Using PBEsol in VASP, we look for the pressure that brings the lattice parameter c of LaB2ClO4 (P-1) to 7.50 Å, with a tolerance of 0.03 Å. The available settings are limited to 0, 4, 8 and 12 GPa.

The first calculation is done at 0 GPa. It comes out at 8.08 Å. Our current value is too high, and pressure usually shortens the lattice parameters. The search therefore moves to 8 GPa, which gives 7.66 Å. A linear estimate from the last two runs points to about 11.0 GPa. The nearest setting we can use is 12 GPa, and it gives 7.51 Å. This lies within the tolerance around the target of 7.50 Å, and the search stops after three runs.